Setting the strain along [010] under uniaxial stress to match a wanted uniaxial stress for FeCoNiPt (Pmmm)

This search looks for the strain along [010] under uniaxial stress that brings the uniaxial stress of FeCoNiPt (Pmmm) to -0.45 GPa within 0.10 GPa, using LAMMPS 22 Jul 2025 with EAM. Calculations are possible at -1.5, -0.75, +0.75 and +1.5 %, and at no other settings.

At +1.5 %, the first calculation comes out at 1.14 GPa. The current result is too high. It is known that more stretching needs more tensile stress, so the search continues with -0.75 %. This gives -0.45 GPa. The result falls within the tolerance, which completes the search.